The aim was to find the biaxial strain in the (001) plane at which the volume per atom of Ga3Fe3N4Cl4 (Imm2) reached 14.40 Å³, within 0.01 Å³. This was done with PBEsol calculations in VASP 6.6.1. Runs were possible at 0, +0.8, +1.6 and +2.4 % and at no intermediate or further settings.

The first run, at +2.4 %, gave 14.67 Å³. The result up to this point had been too high. As stretching a crystal usually gives it more volume, +1.6 % lay on the side that should correct this, and it gave 14.59 Å³. Drawing a straight line through the last two results placed the target near −0.30 %. The closest setting available was 0 %, and it gave 14.40 Å³. The result lay within the tolerance of the target, so the search for 14.40 Å³ was complete after three runs.

For reference, the runs were gathered in the following table in chronological order.

```
strain (%)  volume per atom (Å³)
2.4                        14.67
1.6                        14.59
0                          14.40
```